**Searching crystals that contain lead for a wanted minimum direct gap**

Here we have 8 crystals that contain lead, and we look for one with a minimum direct gap of 0.549 eV, within 0.050 eV. The minimum direct gap is calculated for one candidate at a time with LDA (VWN) in FLEUR MaX-R8.1. Before these calculations, the crystal structures had been relaxed with a different method, r2SCAN+rVV10.

Here is the mean atomic mass of each candidate, which is already known:

| candidate | mean atomic mass (u) |
|---|---|
| PbBi2Te4 (R-3m) | 162 |
| PbIF (P4/nmm) | 118 |
| PbSb2Te4 (R-3m) | 137 |
| Pb2TeSe (Pmn2_1) | 155 |
| SnPbF4 (P4/nmm) | 67 |
| Pb2SeS (P4/nmm) | 131 |
| SnPbSeS (Amm2) | 109 |
| Pb4Bi4Te5Se5 (Pm) | 150 |

Earlier results tell us something useful about crystals that contain lead: when the mean atomic mass is higher, the minimum direct gap is mostly smaller. This guides which candidate we pick.

We begin with SnPbF4, and the result is 3.365 eV.

Since the result is too high, the next candidate should have a higher mean atomic mass. We take Pb4Bi4Te5Se5 (150 u) and get 0.535 eV.

This crystal matches the target of 0.549 eV, so we are done after two runs.